## Which biaxial strain in the (001) plane brings ThReB4 (Cmmm) to the target density?

This part looks for the biaxial strain in the (001) plane that gives ThReB4 (Cmmm) a density of 11.46 g/cm³, within 0.02 g/cm³. All runs use r2SCAN in the unnamed plane-wave code. The workflow supports runs at -1, 0, +1 and +2 % and at no other settings.

The first run, at +2 %, gives 11.14 g/cm³. So far the result is too low. We know that stretching a crystal usually lowers its density, and that points the search toward 0 %. The run with 0 % gave 11.45 g/cm³. This is close enough to the target of 11.46 g/cm³, and the search ends after two runs.